# Locating the biaxial strain in the (001) plane at which TiN (rock salt) attains a prescribed Fermi velocity

This section follows a search for the biaxial strain in the (001) plane that gives TiN (rock salt) a Fermi velocity of 6.843 ×10⁵ m/s, within 0.020 ×10⁵ m/s, the Fermi velocity being calculated with PBE in VASP 6.6.1. Runs are possible at no settings other than 0, +1.2, +2.4 and +3.6 %, so the question can be answered only to within the spacing of this set.

The search opens with a run at +2.4 %, which gives 6.683 ×10⁵ m/s.
The value so far lies below the target, but one run alone does not reveal the direction in which to move, so a second is made at +1.2 %, giving 6.840 ×10⁵ m/s.
This meets the target 6.843 ×10⁵ m/s within the tolerance, which concludes the search after two runs.